Our target is a volume per atom of 23.205 Å³ for Zn4CdSe5 (I-4m2), within 0.040 Å³, and the setting to vary is the biaxial strain in the (100) plane. Each run is a PBE+D3 calculation in CP2K. The choice is limited, as the calculations can be carried out only at -3, -2, -1 and 0 %.

A first calculation at 0 % comes out at 24.028 Å³.

At this point the value is too high. It is well established that stretching a crystal usually gives it more volume, so −1 % is the sensible next step. It gives 23.741 Å³.

A straight line through the last two runs reaches the target at about −2.9 %. The nearest available setting is −3 %, which gives 23.227 Å³.

That lies within the tolerance, and no further runs are needed.

Here, for completeness, are all the calculations in the order they were done.

```
strain (%)  volume per atom (Å³)
0                         24.028
−1                        23.741
−3                        23.227
```